Goal: find, among 11 mercury-doped crystals, a crystal with a change in volume per atom of 1.22 %, within 0.07 %. We run Stillinger-Weber in LAMMPS on one candidate at a time. Let's start from what we have: the distance to the site's neighbours of every candidate, known from earlier calculations.

```
candidate,crystal structure,defect,mean distance to neighbours (Å)
ZnCd3Se4,P-43m,"Hg-doped, cell of 32 atoms",2.6269
Zn4CdTe4Se,Imm2,"Hg-doped, cell of 50 atoms",2.7053
CdTe,wurtzite,"Hg-doped, cell of 36 atoms",2.7996
Zn5SeS4,I-4,"Hg-doped, cell of 30 atoms",2.5089
ZnCdSe2,R3m,"Hg-doped, cell of 28 atoms",2.6252
ZnS,P6_3mc,"Hg-doped, cell of 48 atoms",2.4870
ZnCdTe2,P3m1,"Hg-doped, cell of 48 atoms",2.7683
ZnTe,wurtzite,"Hg-doped, cell of 36 atoms",2.7615
CdSe,wurtzite,"Hg-doped, cell of 36 atoms",2.6300
Zn2CdS3,R3,"Hg-doped, cell of 24 atoms",2.4983
Cd2SeS,P3m1,"Hg-doped, −2.4% biaxial strain in the (0001) plane, cell of 36 atoms",2.5805
```

Earlier results for mercury-doped crystals show that those with a larger distance to the site's neighbours mostly have a smaller change in volume per atom. We can use that to guide the choice. First up is Hg-doped Zn5SeS4: 1.63 %. The value being too high, the search turns to Hg-doped ZnCdSe2, which has a larger distance to the site's neighbours (2.6252 Å). Its calculated value is 1.62 %. Too high. Next is Hg-doped Zn4CdTe4Se, whose distance to the site's neighbours is larger at 2.7053 Å, and it gives 0.00 %. A linear estimate from the last two runs points to a distance to the site's neighbours of around 2.6450 Å. So next is Hg-doped CdSe, at 2.6300 Å, and the result is 0.08 %. Too low. Next is Hg-doped ZnCd3Se4, whose distance to the site's neighbours is smaller at 2.6269 Å, and it gives 1.26 %. So this is the crystal we were looking for.